Sought is the crystal among 10 crystals that contain platinum with a density of states near the Fermi level of 0.41 states/eV per atom, within 0.02 states/eV per atom. The density of states near the Fermi level is calculated one candidate at a time with PBE in GPAW.

Earlier calculations give the following values of volume per atom for the candidates.

| candidate | volume per atom (Å³) |
|---|---|
| ZnAlPt (half-Heusler) | 17.6 |
| FeNiPt (Imm2) | 13.0 |
| Hg3Pt2Sn (R3m) | 22.9 |
| PdPt3Si3Ge (Pm) | 15.7 |
| Mg2GaPt (F-43m) | 16.6 |
| NiPtSi2 (Pmc2_1) | 13.8 |
| Mn5Co3Pt2 (P4/mmm) | 13.0 |
| Pt2IrTe6 (C2/m) | 25.5 |
| Fe4Ni2Pt (R-3m) | 12.5 |
| Hg2Pt (antifluorite) | 23.1 |

The choice is guided by a trend seen in earlier results for crystals that contain platinum: as the volume per atom rises, the density of states near the Fermi level mostly falls. First, FeNiPt is calculated. Its density of states near the Fermi level is 0.81 states/eV per atom. This is too high, so a crystal with a larger volume per atom is taken next: ZnAlPt, with 17.6 Å³. It gives 0.40 states/eV per atom. The crystal sought is thus identified after two runs.